## Identification of a crystal with a target elastic constant C12 among crystals that contain aluminium

For a set of 11 crystals that contain aluminium, a candidate with an elastic constant C12 of 33.27 GPa, within 4.00 GPa, was sought. The calculations were performed with SIESTA and WC, one candidate at a time. For each candidate, the volume per atom obtained in earlier calculations is summarized in the table below.

| candidate | structure | volume per atom (Å³) |
|---|---|---|
| InAlSb2 | I-42d | 32.042 |
| AlFeBi2O6 | R3 | 11.730 |
| ZnAlPSe | R3m | 21.741 |
| Al2S3 | R-3c | 17.402 |
| Al2NiRu | P4/mmm | 12.641 |
| ZnAlSbSe | R3m | 26.554 |
| AlF3 | ReO3 type | 11.908 |
| Al2AsP | R3m | 22.018 |
| AlInSbP | P-4m2 | 27.437 |
| AlSb | Pa-3 | 26.888 |
| AlGa2Sb3 | I-4m2 | 29.212 |

Among crystals that contain aluminium, a larger volume per atom has been found in earlier results to go mostly with a lower elastic constant C12, and the selection was guided accordingly. The first candidate was AlF3, for which an elastic constant C12 of 59.73 GPa was obtained. This result is too high, so a crystal with a larger volume per atom was chosen next: Al2S3, whose volume per atom is 17.402 Å³. It gave 67.45 GPa. With Al2S3, the result departed from the target despite the rule of thumb, so the volume per atom is evidently not decisive on its own. The search was then continued. Since the value exceeded the target, Al2AsP, with a larger volume per atom of 22.018 Å³, was calculated next, yielding 49.34 GPa. According to a linear estimate, the target corresponded to a volume per atom of about 26.114 Å³. The next candidate was ZnAlSbSe (26.554 Å³), which gave 35.60 GPa. Agreement within the tolerance was thereby obtained, and the search among the crystals was ended after four runs.